## Finding a crystal with a target minimum direct gap among crystals with the wurtzite structure

Among 11 crystals with the wurtzite structure, I look for a minimum direct gap of 0.828 eV within 0.090 eV. Each candidate is calculated in turn with PBEsol in VASP 6.6.1. Before these calculations, I relaxed the crystal structures with a different method, PBE. For guidance, the table below gives the known mean atomic mass of each candidate.

```
candidate  mean atomic mass (u)
SnC                        65.4
ZnS                        48.7
ZnO                        40.7
BN                         12.4
GaN                        41.9
CdSe                       95.7
CdTe                      120.0
ZnSe                       72.2
GeC                        42.3
ZnTe                       96.5
SiGe                       50.4
```

Since earlier results for crystals with the wurtzite structure mostly pair a higher mean atomic mass with a smaller minimum direct gap, I use the mean atomic mass to pick which candidate to try. I start with GaN, whose minimum direct gap comes out as 1.673 eV. Since the value is too high, the next candidate should have a higher mean atomic mass. I take ZnS (48.7 u), which yields 1.947 eV. Contrary to the rule of thumb, ZnS lies further from the target, which shows that the mean atomic mass alone does not decide the outcome. Since the value is too high, the next candidate should have a higher mean atomic mass. I take SnC (65.4 u), which yields 0.808 eV. I therefore take this crystal as the one I was looking for, since its result meets the target within the tolerance. In total I made three runs.